## Which of the films with (010) faces has the ionisation energy we want

We have 13 films with (010) faces and want the one whose ionisation energy is 5.74 eV, within 0.10 eV. Each candidate gets its own r2SCAN calculation in the unnamed plane-wave code, one after another.

From earlier calculations we already know the band gap of each candidate, which is listed here:

| candidate | crystal structure | film | band gap (eV) |
|---|---|---|---|
| LuTaO4(010) | Pc | 5.0 Å | 4.5 |
| MgCd4Te4S(010) | Cm | 9.1 Å | 2.1 |
| Zr3HfO8(010) | Immm | 10.4 Å | 3.0 |
| Ga2O3(010) | Pbcn | 5.0 Å | 1.8 |
| RuAs2(010) | Pnnm | 15.4 Å | 0.3 |
| HfNbO4(010) | Pmmn | 7.2 Å | 0.2 |
| Na2HfZnO4(010) | C2/m | 7.8 Å | 2.1 |
| Y2Hf2O7(010) | C2/m | 4.7 Å | 3.7 |
| AlGa2In2P5(010) | Cm | 6.0 Å | 0.8 |
| Ga4CdBi4S(010) | R3m | 8.9 Å | 0.7 |
| TiO2(010) | Pbca | 4.6 Å | 3.8 |
| NaLi2Sc3N3Cl3(010) | Cm | 5.0 Å | 2.5 |
| Mg2Zn2CdTe5(010) | Imm2 | 8.9 Å | 2.4 |

Earlier results for films with (010) faces show that a larger band gap mostly goes with a higher ionisation energy, and we use that to pick the next candidate.

We start with LuTaO4(010), and its ionisation energy comes out as 7.77 eV. The value lies above the target. A crystal with a smaller band gap should help, so Mg2Zn2CdTe5(010) (2.4 eV) is next, giving 5.70 eV. With that result, close to 5.74 eV, this crystal is the one the search was looking for.